## Dependence of the volume per atom of MgAgSb (half-Heusler) on the share of Sb replaced by As

This section describes how I searched for the share of Sb replaced by As at which the volume per atom of MgAgSb (half-Heusler) equals 22.593 Å³ within 0.100 Å³, with calculations at the PBEsol level in VASP. Only 0, 25, 50, 75 and 100 % can be used as settings.

The first run, at 75 %, gives 20.539 Å³. The result falls short of the target, but from one run I cannot tell whether to increase or decrease the setting. A second run at 100 % gives 19.839 Å³.

A linear estimate from the last two points gives about 2 %, so I chose the nearest available setting, 0 %. This yields 22.567 Å³. This run, at 0 % with 22.567 Å³, satisfies the target, and I stopped the search after three runs.